Search over pressure for AlGaAsP (Pmc2_1): the change in volume per atom should come to −0.75 % within 0.10 %. Calculations: GFN1-xTB, tblite. Calculations can be done at 0.5, 1, 1.5 and 2 GPa only.

At 1.5 GPa the calculation gives −2.17 %. The value is below the target, and the direction is not yet known. Second run at 1 GPa gives −1.48 %. A straight line through the last two runs reaches the target at about 0.47 GPa. Nearest available setting: 0.5 GPa, giving −0.76 %. This is within the tolerance, so the search ends.